To find a Debye temperature of 349 K within 10 K among 12 crystals of four elements, we calculated the candidates one at a time with SevenNet-l3i5 in SevenNet 0.13.0. Here is the mean nearest-neighbour distance for each candidate, taken from earlier calculations.

```
candidate   structure  mean nearest-neighbour distance (Å)
Zr2HfTiN2          Pm                                2.181
Ba2SrNb3O9      P-3m1                                2.234
Y3BiSe2O4        Amm2                                2.451
InCuAgSn       Pmn2_1                                2.725
MgIn2GeO6          R3                                1.995
Ta7WCN5          Amm2                                2.166
Na6ZnAlSn          Cm                                2.971
SrTaNO2          P4mm                                2.119
TaPb2AsS6        C2/m                                2.556
Si2GeSnO8          Pm                                1.850
NiPt3Si3Ge         Pm                                2.406
MgZnCdO3           P1                                2.033
```

In earlier results for crystals of four elements, the ones with a larger mean nearest-neighbour distance have mostly had a lower Debye temperature. We use this to pick the next candidate. Starting with Zr2HfTiN2, we get 275 K. That is too low, so next comes a crystal with a smaller mean nearest-neighbour distance: MgZnCdO3, at 2.033 Å. It gives 356 K. That fits, so the search stops with this crystal.